We look for the strain along [0001] under uniaxial stress that brings the density of AlInAs2 (R3m) to 4.821 g/cm³, within 0.006 g/cm³, using PET-OMAD-S calculations in UPET 0.3.1. The accessible settings are limited to -3.6, -2.4, -1.2 and 0 %.

The search starts at 0 %, which gives 4.750 g/cm³. The result so far is too low. As stretching a crystal usually lowers its density, the search moves to -1.2 %, which yields 4.781 g/cm³.

A straight line through the last two runs reaches the target at about -2.7 %. The nearest available setting is -2.4 %, which gives 4.811 g/cm³. The change was in the right direction but too small, so the next run is further on, at -3.6 %. It gives 4.840 g/cm³. Neither -3.6 % nor -2.4 %, which are neighbours, gives a result within the tolerance of the target, although 4.821 g/cm³ lies between their results. The best is -2.4 % at 4.811 g/cm³. Interpolating linearly gives about -2.8 % for the target.